**Adjusting the share of In replaced by Sc to set the mean nearest-neighbour distance of YAl2InN4 (P3m1)**

Calculations at the PBE level in GPAW 26.7.0 were used to locate the share of In replaced by Sc at which YAl2InN4 (P3m1) attains a mean nearest-neighbour distance of 1.9753 Å, to within 0.0006 Å. Runs can be carried out only at 0, 33.3, 66.7 and 100 %, with no intermediate settings.

The first run, at 33.3 %, gives 1.9804 Å. Being too high, this value called for a second run to establish the direction, and at 100 % we find 1.9739 Å. The target thus lies between the results at 33.3 % and 100 %, so the next run was made at 66.7 %, between the two, giving 1.9769 Å. The target of 1.9753 Å lies between the results for the neighbouring settings 66.7 % and 100 %, but neither result is within the tolerance. The closer of the two is 100 %, with 1.9739 Å, and a straight line between the two results reaches the target at about 84 %.